Among 11 crystals of two elements, we want one with a band gap of 0.36 eV, give or take 0.09 eV. The calculations use WC in GPAW 26.7.0 and treat one candidate per run. The relaxation of the structures was carried out with r2SCAN, before the calculations reported here.

The table below lists the mean atomic mass of each candidate, which is already known.

```
candidate	structure	mean atomic mass (u)
ZrOs2	P6_3/mmc	157.2
SiO2	fluorite	20.0
BiSb	rock salt	165.4
SnO2	P6_222	50.2
BaO	P6_3/mmc	76.7
WSi2	P6_222	80.0
AlCu3	Cu3Au type	54.4
PbO2	P4_2/mnm	79.7
Si5Ge	P2_1/m	35.5
GaAs	wurtzite	72.3
Si3N4	P6_3/m	20.0
```

Earlier results for crystals of two elements show that those with a higher mean atomic mass mostly have a smaller band gap. This guides which candidate to try next. First up is ZrOs2, with a result of 0.00 eV. That is too low, so the next candidate has a lower mean atomic mass: WSi2, with 80.0 u. It gives 0.00 eV. Since the value is too low, we pick GaAs, whose mean atomic mass is lower at 72.3 u. The calculation gives 0.42 eV. This crystal therefore meets the target of 0.36 eV, and the search is complete after three runs.